Searching crystals of space group Pm for a wanted effective electron mass

Which of 12 crystals of space group Pm has an effective electron mass of 0.432 mₑ, within 0.030 mₑ? To find out, we run PBE calculations in the unnamed code, one candidate per run.

From earlier calculations we already know the minimum direct gap of each candidate:

| candidate | minimum direct gap (eV) |
|---|---|
| Hg5PbS6 | 0.526 |
| Mg2ZnCdS4 | 2.194 |
| La2LuYO6 | 4.103 |
| HfSi5C6 | 1.514 |
| HfSi5N8 | 2.994 |
| Ge5SnN8 | 1.294 |
| Si5GeN8 | 4.048 |
| Si5PbN8 | 1.639 |
| Mg3CdGe4O8 | 1.401 |
| RbNaH2O2 | 2.534 |
| Al3SbAs2 | 0.898 |
| ScAlGa2N4 | 2.611 |

So for crystals of space group Pm, earlier results say the minimum direct gap and the effective electron mass mostly rise together. A larger minimum direct gap tends to mean a larger effective electron mass, and we pick on that basis. First up is La2LuYO6, at 1.422 mₑ. That is too high, so a crystal with a smaller minimum direct gap comes next: Ge5SnN8, with a minimum direct gap of 1.294 eV. It gives 0.199 mₑ. Taking a straight line through the last two results, the target lands at a minimum direct gap near 1.829 eV, so we try Si5PbN8, at 1.639 eV, and get 0.559 mₑ. From a straight line through the last two results, we'd want a minimum direct gap around 1.517 eV. That points to HfSi5C6 (1.514 eV), with a result of 0.448 mₑ. This is the crystal that meets 0.432 mₑ, and we stop.